# Locating a specified density among crystals that contain zinc

Target: a density of 3.27 g/cm³, within 0.10 g/cm³, among 9 crystals that contain zinc. Each candidate is calculated with SevenNet-l3i5 in SevenNet, one after the other.

For all candidates, the mean atomic mass is known beforehand:

| candidate | structure | mean atomic mass (u) |
|---|---|---|
| CdZnS2 | P-4m2 | 60 |
| MgZn2S3 | P3m1 | 42 |
| ZnCdTeSe | R3m | 96 |
| MgZnAgSn | F-43m | 79 |
| Mg3Zn3Se2S4 | Cm | 46 |
| MgZn3Te4 | I-42m | 91 |
| Mg4ZnSnO6 | P2/m | 31 |
| ZnGaInTe4 | I-4 | 109 |
| ZnPd6BBi | P-6 | 103 |

In crystals that contain zinc, the density is mostly higher when the mean atomic mass is higher, as earlier results show. The search uses this trend to pick candidates.

For MgZnAgSn, the first candidate, the result is 6.46 g/cm³.

With the value too high, Mg3Zn3Se2S4 follows, with a lower mean atomic mass of 46 u. It yields 3.88 g/cm³.

The last two results define a straight line that meets the target at a mean atomic mass of about 38 u. The nearest remaining candidate, MgZn2S3 at 42 u, yields 3.29 g/cm³.

This crystal is the one that was looked for, and the search ends after three runs.